## Search over thickness of a film with (001) faces for a given band gap in KI (rock salt)

For KI (rock salt), the thickness of a film with (001) faces that gives a band gap of 3.840 eV, within 0.005 eV, is sought here with PBE in GPAW. The accessible settings are limited to 7.2, 10.8, 14.4 and 18 Å, and no intermediate values can be run.

A first run at 18 Å yields 3.808 eV.

Because the opening run used the extreme setting and fell short of the target, the remaining options all lie on one side of it. Next in line is 10.8 Å, with a result of 3.838 eV.

This is within the tolerance of the target, and the search ends.